Screening crystals of four elements for a target band gap

Using LDA in GPAW, candidates from 14 crystals of four elements are calculated one after another until one has a band gap of 1.55 eV, within 0.10 eV. Before these calculations, each structure was relaxed with PBEsol.

The table gives the known mean atomic mass for every candidate.

```
candidate     structure  mean atomic mass (u)
KLiTa2O6            R32                    50
TiCu2HgS4         I-42m                    63
Mg2Zn3HgTe6        P3m1                   101
GaInCdTe4           I-4                   115
AlGaIn2P4            Cm                    56
SiSnPbC          Pmn2_1                    92
Ag2Au3Pd4Sn3      P-3m1                   132
Cs2NbCuSe4         Fddd                    92
Ta2NbV3N6           P-6                    58
LuBi2IO4         P4/mmm                    98
PdPtSbAs           P3m1                   125
ZrSiGe2O8          P2/m                    33
BaCdAs2O7           P-1                    47
Si2Ge3SnN8           Pm                    36
```

Earlier results for crystals of four elements show that those with a higher mean atomic mass mostly have a smaller band gap. This guides the choice here.

Calculated first, Mg2Zn3HgTe6 has a band gap of 0.44 eV.

Too low. Next comes TiCu2HgS4, with a lower mean atomic mass of 63 u, giving 0.34 eV.

The result for TiCu2HgS4 moved away from the target, against the rule of thumb. Mean atomic mass is not all that counts. The search goes on. To bring the value up, ZrSiGe2O8 follows, whose mean atomic mass of 33 u is lower. Result: 1.51 eV.

That matches the target of 1.55 eV, so this is the crystal sought. The search ends after three runs.